Dependence of the minimum direct gap of Zr2HfTiO8 (C222) on biaxial strain in the (010) plane

The biaxial strain in the (010) plane at which the minimum direct gap of Zr2HfTiO8 (C222) reaches 3.320 eV, within 0.040 eV, is determined from WC calculations performed with Quantum ESPRESSO 7.5. Structural relaxation was performed separately, using PBEsol, before the properties were computed. Only the settings -3, -1.5, 0, +1.5 and +3 % were accessible to the calculations.

The search is started at -3 %, where 3.439 eV is obtained. The value from the first run at an extreme setting was found to be too high, which left settings on one side only. -1.5 % was taken next and gave 3.232 eV. No setting meets the tolerance. The neighbouring settings -3 % and -1.5 % give results either side of the target of 3.320 eV, but neither lies close enough. The nearer is -1.5 %, with 3.232 eV, and a straight line between the two results reaches 3.320 eV at about -2.1 %.